### Search over pressure for the target volume per atom of TaVN2 (P4/mmm)

This entry tracks a search for the pressure that brings the volume per atom of TaVN2 (P4/mmm) to 9.549 Å³, within 0.010 Å³, using PBEsol calculations in GPAW. Calculations are available only at the following settings: 0, 2.5, 5 and 10 GPa.

The search begins at 0 GPa, which gives 9.654 Å³. The value so far is too high. Since pressure lowers the volume per atom, the next setting to try is 2.5 GPa, which gives 9.585 Å³.

The direction was right, but the step fell short. The next run, at 10 GPa, gives 9.395 Å³. From the last two runs, a linear estimate places the target at about 3.9 GPa. At 5 GPa, the closest available setting, the result is 9.520 Å³. Neither 2.5 GPa nor 5 GPa gives a result within the tolerance, although these two neighbours enclose the target of 9.549 Å³. A straight line between their results reaches the target near 3.9 GPa. The best available setting is 5 GPa, which gives 9.520 Å³.